Calculations with PBEsol (VASP) are used to find the biaxial strain in the (001) plane that brings the density of HfSi2GeO8 (Imm2) to 6.49 g/cm³, within 0.02 g/cm³. Calculations are available only at the following settings: -2, -1, 0, +1 and +2 %.

An initial run at 0 % gives 6.39 g/cm³. The result so far is too low. Given that stretching a crystal usually lowers its density, −2 % is chosen next and yields 6.57 g/cm³.

A straight line through the last two runs reaches the target at about −1.1 %. The nearest available setting, −1 %, gives 6.48 g/cm³. With this result inside the tolerance, the search concludes after three runs.